Finding the biaxial strain in the (001) plane that gives MgO (rock salt) a chosen volume per atom

At which biaxial strain in the (001) plane does the volume per atom of MgO (rock salt) reach 9.362 Å³, within 0.030 Å³? Calculations with PBEsol in Quantum ESPRESSO answer this. Calculations are available only at the following settings: -2.4, -1.2, 0, +1.2 and +2.4 %.

A first run at -2.4 % yields 9.068 Å³. The value so far is too low. Since stretching a crystal usually gives it more volume, the next setting should lie on the side this indicates, so we try 0 %. It gives 9.370 Å³. The result lies within the tolerance, so no further runs are needed. If we interpolate between the runs, exactly 9.362 Å³ corresponds to about -0.06 %.